We search for the biaxial strain in the (0001) plane that brings the strain normal to the plane of Al4Te2SeS (P3m1) to 1.084 % within 0.100 %, using PET-OMat-S+D3(BJ) in UPET. We can run calculations only at -1.6, -0.8, +0.8 and +1.6 %.

Starting at +1.6 %, the result is -1.097 %. The current result is too low, and a crystal that is stretched in a plane usually gets thinner across it. The search therefore tries -0.8 % next and obtains 0.491 %.

A linear estimate from the last two results points to roughly -1.70 %, so the next run goes to -1.6 %, the closest available setting, and returns 1.029 %. This is close enough to 1.084 % to meet the tolerance, so no further runs follow.